The goal is a Debye temperature of 165.4 K for CdTe (zinc blende), within 1.0 K, by adjusting the share of Te replaced by Se. The runs below were done with PBEsol in VASP. Only the following settings can be run: 0, 25, 50, 75 and 100 %.

A first run at 0 % comes out at 159.2 K. At an end of the range, the first value was too low. There is nothing further out to try, so the search steps inward to 25 %, where the value is 164.8 K. That is within tolerance of the target, so the search stops here.